Matching a target maximum gap near the Fermi level among point defects in crystals that contain indium

Calculations with HSE06 in VASP were made for one candidate after another, to find among 16 point defects in crystals that contain indium one with a maximum gap near the Fermi level of 0.504 eV within 0.100 eV.

The following table gives the distance to the site's neighbours of the candidates, as found in earlier calculations.

```
candidate   crystal structure                      defect  mean distance to neighbours (Å)
Ga2In3P5                I-4m2                      10% Te                             2.78
GaInO3               P6_3/mmc                      25% Al                             1.89
InCuSe2                 I-42d  Pd-doped, cell of 32 atoms                             2.48
InGaZnO4                  R3m  Sb-doped, cell of 28 atoms                             2.27
InCuTe2                 I-42d                       5% Bi                             2.75
InSb                 wurtzite                    12.5% Cd                             2.81
AgInTe2                 P-4m2  Ga-doped, cell of 32 atoms                             2.66
TaInO4                   P2/c  Zn-doped, cell of 24 atoms                             2.13
InAgO2                   R-3m  Hg-doped, cell of 28 atoms                             2.35
Sc2GaIn2N5                R3m                     6.67% C                             2.28
InCuO2                   R-3m                     12.5% S                             2.13
InAs              zinc blende  Te-doped, cell of 32 atoms                             2.82
In2O3                    R-3c   P-doped, cell of 30 atoms                             2.57
InAgSe2                 I-42d  Hg-doped, cell of 40 atoms                             2.66
In2Ge2O7                 C2/m                      25% Si                             1.64
CuInS2                  I-42d                      25% Ga                             2.31
```

For point defects in crystals that contain indium, earlier results showed that the maximum gap near the Fermi level was mostly smaller where the distance to the site's neighbours was larger. The search made use of this.

First, Ga2In3P5 with 10% Te was calculated, giving 1.278 eV. This was too high, so a crystal with a larger distance to the site's neighbours came next: Te-doped InAs, with 2.82 Å. It gave 0.480 eV. With this result, the crystal that had been sought was found after two runs.